## Biaxial strain in the (001) plane as a handle on the strain normal to the plane of CsO2 (I4/mmm)

Task: find the biaxial strain in the (001) plane at which the strain normal to the plane of CsO2 (I4/mmm) reaches 0.223 %, within 0.040 %. Each trial is an AM05 calculation in VASP 6.6.1. Keep in mind that calculations are possible at -2, -1, +1 and +2 % only.

The search begins at -2 %, which gives 0.445 %.

So far the result is too high, and it is known that a crystal that is stretched in a plane usually gets thinner across it. The search therefore continues with +1 % and obtains -0.188 %.

The last two runs, joined by a straight line, point to about -0.9 %. At -1 %, the nearest setting available, the result is 0.221 %.

With this, the result is within the tolerance and we stop after three runs.

To summarise, the next table shows all of these runs in the order they were performed.

<table>
<tr><th>strain (%)</th><th>normal strain (%)</th></tr>
<tr><td>-2</td><td>0.445</td></tr>
<tr><td>1</td><td>-0.188</td></tr>
<tr><td>-1</td><td>0.221</td></tr>
</table>